Objective: the biaxial strain in the (100) plane at which AlIn2Sb2As (Imm2) has a density of 4.96 g/cm³, to within 0.01 g/cm³. Method: r2SCAN as implemented in GPAW. Calculations are available only at the following settings: 0, +1.2, +2.4 and +3.6 %.

An initial run at 0 % gives 5.22 g/cm³. The current value is too high. Since stretching a crystal usually lowers its density, the next run uses +2.4 % and gives 5.05 g/cm³. A straight line through the last two runs reaches the target at about +3.7 %. The nearest available setting, +3.6 %, gives 4.96 g/cm³. With this result inside the tolerance, the search concludes after three runs.